**Finding a crystal with the wanted elastic constant C11 among crystals that contain magnesium**

I looked for a crystal among 10 crystals that contain magnesium with an elastic constant C11 of 48.1 GPa, give or take 7.0 GPa. Each candidate was calculated in turn with MACE-MPA-0 in MACE. I collected the formation energy of the candidates from earlier calculations in this table:

```json
[
  {"candidate": "MgHgSn2As4 (I-4)", "formation energy (eV/atom)": -0.1418},
  {"candidate": "Mg2Pt (antifluorite)", "formation energy (eV/atom)": -0.6297},
  {"candidate": "Mg3Cd4O7 (R3m)", "formation energy (eV/atom)": -1.7811},
  {"candidate": "MgGaCu2 (I-4m2)", "formation energy (eV/atom)": -0.1110},
  {"candidate": "Mg2Pb (antifluorite)", "formation energy (eV/atom)": -0.0486},
  {"candidate": "Mg3AsP (P-3m1)", "formation energy (eV/atom)": -0.5963},
  {"candidate": "MgSnPbS3 (P3m1)", "formation energy (eV/atom)": -0.7335},
  {"candidate": "Mg2ZnCuO4 (P4/mmm)", "formation energy (eV/atom)": -1.9307},
  {"candidate": "Mg3ZnSi2O8 (R-3m)", "formation energy (eV/atom)": -2.6917},
  {"candidate": "MgAu2 (I4/mmm)", "formation energy (eV/atom)": -0.4779}
]
```

The choice follows a trend seen earlier among crystals that contain magnesium, where a higher formation energy mostly goes with a lower elastic constant C11.

I began with MgAu2 and got 97.7 GPa.

That is too high, so next is a crystal with a higher formation energy: Mg2Pb, with −0.0486 eV/atom. It gives 47.6 GPa.

That matches the target of 48.1 GPa within the tolerance, so this crystal is the one, found after two runs.